Among 13 crystals that contain aluminium, we look for one whose minimum direct gap lies within 0.10 eV of 4.84 eV. The calculations use VASP at the G0W0@PBE level, one candidate at a time. These calculations start from structures that had already been relaxed with PBEsol. For all candidates, the mean atomic mass is available in advance:

| candidate | structure | mean atomic mass (u) |
|---|---|---|
| Al5GaN6 | P3m1 | 24 |
| Al4GaInP6 | C222 | 40 |
| AlGa3O6 | Cm | 33 |
| GaAlN2 | Pmc2_1 | 31 |
| AlGaBAs3 | P3m1 | 55 |
| ScAl3N4 | P-43m | 23 |
| GaAlAs2 | Pmc2_1 | 62 |
| AlIn2N3 | Immm | 50 |
| AlInO3 | Imma | 38 |
| YScAl2N4 | Pmm2 | 30 |
| Al2Se3 | Cc | 58 |
| TaAlPb2O6 | P4/mmm | 72 |
| Al2GaInSb4 | Pmm2 | 91 |

The choice of candidate is guided by earlier results for crystals that contain aluminium: in these, the mean atomic mass and minimum direct gap mostly move in opposite directions, so a higher mean atomic mass points to a smaller minimum direct gap. We begin with Al2Se3, which gives 3.18 eV. The result lies below the target. We therefore move to a lower mean atomic mass and try AlGa3O6 (33 u), which gives 4.81 eV. The search stops at AlGa3O6, which gives 4.81 eV and so meets the target of 4.84 eV after two runs.